**Screening crystals that contain tin for a crystal with a given effective hole mass**

We screen 9 crystals that contain tin for an effective hole mass of 4.267 mₑ, allowing 0.080 mₑ, with sequential SCAN calculations in VASP. Before computing these values, we optimize the structures with r2SCAN. The following table collects the band gap of each candidate as obtained in earlier calculations.

| candidate | band gap (eV) |
|---|---|
| GeSn3O8 (P312) | 2.756 |
| HgSnH2O4 (Pmc2_1) | 0.541 |
| TiSi2Ge4SnO16 (Pmm2) | 2.191 |
| HfSn3O8 (Cmmm) | 1.486 |
| HfGe4SnO8 (P2/m) | 1.827 |
| Si4GeSn (P3m1) | 0.367 |
| SiGe4SnC6 (Cm) | 1.527 |
| SnSiO4 (P-3m1) | 2.351 |
| SnAs2H5CI3 (Amm2) | 0.893 |

Among crystals that contain tin, earlier results indicate that the band gap and the effective hole mass mostly rise together, with a larger band gap pointing to a larger effective hole mass. This guides the search.

1. Our first calculation, for TiSi2Ge4SnO16, gives 1.392 mₑ.
2. The result lies below the target, which points to GeSn3O8 with its larger band gap of 2.756 eV. It yields 4.288 mₑ.

With this result inside the tolerance, the search identifies this crystal and concludes after two runs.